Hg5Sn (R32): adjusting strain along [0001] under uniaxial stress to obtain a required volume per atom

For Hg5Sn (R32), the question is which strain along [0001] under uniaxial stress yields a volume per atom of 26.879 Å³, within 0.008 Å³. The answer is sought through PBE calculations performed with the unnamed plane-wave code. The runs were restricted to -1.5, 0, +1.5 and +3 %, and no other settings can be evaluated.

At +1.5 %, the initial calculation yields 26.756 Å³. The first value lies below the target. To determine which way to proceed, a second calculation is made at 0 %, giving 26.775 Å³. The last step went in the right direction but not far enough, so -1.5 % is tried next. It gives 26.876 Å³. The value is sufficiently close to the target of 26.879 Å³, and the search is complete after three runs.